### Finding the biaxial strain in the (001) plane that gives Zn2Cd2TeSe3 (Cm) a desired density

For Zn2Cd2TeSe3 (Cm), the biaxial strain in the (001) plane is sought at which its density comes to 5.73 g/cm³, within 0.02 g/cm³, by means of Stillinger-Weber calculations performed with LAMMPS 22 Jul 2025. Calculations are available only at -4.5, -3, -1.5 and 0 %, so the answer can be given only in terms of these settings.

The first setting tried is 0 %, which gives 5.63 g/cm³. The value obtained so far is too low, and since stretching a crystal usually lowers its density, the next run was placed at -3 %, which gave 5.83 g/cm³. From a straight line through the last two results, the target should be reached at about -1.5 %, and the run at the nearest available setting, -1.5 %, yields 5.73 g/cm³. With this value inside the tolerance, the search is complete, having taken three runs in total.